We want to find the pressure at which Ti2O (CdI2 type) has a lattice parameter a of 2.9521 Å, to within 0.0020 Å. The calculations use PET-OMat-S in UPET 0.3.1. In this set of calculations, runs are possible at 0, 2, 4 and 6 GPa and nowhere in between.

We start at 0 GPa and get 2.9836 Å. We are too high at the moment. Recall that pressure usually shortens the lattice parameters. Following that, we try 2 GPa next, which gives 2.9723 Å.

A straight line through the last two runs reaches the target at about 5.6 GPa. The nearest available setting is 6 GPa, and it gives 2.9509 Å. That meets the target, so we stop after three runs.